### A wanted volume per atom among crystals that contain scandium

Task: among 12 crystals that contain scandium, find one with a volume per atom of 23.60 Å³, within 0.70 Å³. I compute one candidate at a time, using PBE in VASP 6.6.1.

The mean atomic mass of each candidate is already known:

| candidate | mean atomic mass (u) |
|---|---|
| ScIn3 (Cu3Au type) | 97 |
| ScSbSe3 (P6/mmm) | 81 |
| ScS (rock salt) | 39 |
| ScSbTe3 (P4/mmm) | 110 |
| Sc3C (Fm-3m) | 37 |
| ScIn2Se2 (R-3m) | 87 |
| ScAl3 (P6_3/mmc) | 31 |
| Sc3H2 (P-3m1) | 27 |
| ScB2Sb3 (Immm) | 72 |
| Sc4Mo (P6/mmm) | 55 |
| Sc2B5F (P4/mmm) | 20 |
| NaSc (CsCl type) | 34 |

I rely on a trend seen in earlier results for crystals that contain scandium: a higher mean atomic mass usually means a larger volume per atom.

1. I start with Sc3H2. Its volume per atom comes out at 14.40 Å³.
2. Too low a result was obtained, and the next candidate, ScB2Sb3, was picked for its higher mean atomic mass of 72 u. Its result is 28.34 Å³.
3. The last two results, joined by a straight line, point to a mean atomic mass of about 57 u. I pick Sc4Mo, at 55 u, and get 23.83 Å³.

That is the crystal sought. I needed three runs to find it.